### Finding the thickness of a film with (110) faces at which Cs2PtBr6 (Fm-3m) reaches a set minimum direct gap

I want the thickness of a film with (110) faces that brings the minimum direct gap of Cs2PtBr6 (Fm-3m) to 1.859 eV, within 0.030 eV, and I find it through r2SCAN+D3(BJ)-ATM calculations in the unnamed plane-wave code. Only the following settings can be used for a run: 3.8, 7.5, 11.3 and 15 Å.

The run at 3.8 Å comes first and gives 2.098 eV. Because the first run, at the end of the range, gave a value that was too high, I could only move in one direction. I chose 11.3 Å and obtained 1.554 eV. The target lies between the results at 3.8 Å and 11.3 Å, so I run at 7.5 Å, which lies between them. It gives 1.869 eV. That is within the tolerance, so the search stops here.